Which of 16 crystals of space group C2 that contain oxygen has a maximum zone-centre phonon frequency without LO shift of 847 cm⁻¹, within 20 cm⁻¹? To find out, the maximum zone-centre phonon frequency without LO shift is calculated for one candidate at a time with SevenNet-l3i5 in SevenNet.

Before the search begins, it helps to recall the mean nearest-neighbour distance of each candidate, which earlier calculations have already provided. These values are given in the following table.

```json
[
  {"candidate": "Lu2TaNbO8", "mean nearest-neighbour distance (Å)": 1.969},
  {"candidate": "Au2AsPO8", "mean nearest-neighbour distance (Å)": 1.708},
  {"candidate": "LaScSi2O7", "mean nearest-neighbour distance (Å)": 1.749},
  {"candidate": "Li4YSbO6", "mean nearest-neighbour distance (Å)": 2.066},
  {"candidate": "LuScSi2O7", "mean nearest-neighbour distance (Å)": 1.736},
  {"candidate": "LaScNb2O8", "mean nearest-neighbour distance (Å)": 1.977},
  {"candidate": "Li4YNbO6", "mean nearest-neighbour distance (Å)": 2.075},
  {"candidate": "LaNb2AlO8", "mean nearest-neighbour distance (Å)": 1.943},
  {"candidate": "V2MnNiO7", "mean nearest-neighbour distance (Å)": 1.814},
  {"candidate": "Cu5Au3O4", "mean nearest-neighbour distance (Å)": 1.893},
  {"candidate": "TiC2O6", "mean nearest-neighbour distance (Å)": 1.427},
  {"candidate": "ScInSi2O7", "mean nearest-neighbour distance (Å)": 1.728},
  {"candidate": "CaZn2O3", "mean nearest-neighbour distance (Å)": 2.045},
  {"candidate": "Zn2CuO3", "mean nearest-neighbour distance (Å)": 1.979},
  {"candidate": "ScAlSi2O7", "mean nearest-neighbour distance (Å)": 1.705},
  {"candidate": "K4IrRuO6", "mean nearest-neighbour distance (Å)": 2.234}
]
```

For crystals of space group C2 that contain oxygen, earlier results suggest that the mean nearest-neighbour distance and the maximum zone-centre phonon frequency without LO shift tend to move in opposite directions: a larger mean nearest-neighbour distance mostly comes with a lower maximum zone-centre phonon frequency without LO shift. This guides the choice of candidates.

1. Our first calculation is for ScInSi2O7, and it returns a maximum zone-centre phonon frequency without LO shift of 1102 cm⁻¹.
2. Because the last value is too high, the next candidate should have a larger mean nearest-neighbour distance. Lu2TaNbO8, at 1.969 Å, is chosen and yields 790 cm⁻¹.
3. Drawing a straight line through the two latest results, we expect the target near a mean nearest-neighbour distance of 1.925 Å. The closest remaining candidate is LaNb2AlO8 (1.943 Å), which yields 749 cm⁻¹.
4. The calculation for LaNb2AlO8 goes against the rule of thumb, since the result moved away from the target. Other factors besides the mean nearest-neighbour distance matter, but we continue the search. Being below the target, the result points toward a smaller mean nearest-neighbour distance, so we calculate V2MnNiO7 (1.814 Å) and find 841 cm⁻¹.

With that, the search is over, since this crystal matches the target within the tolerance after four runs.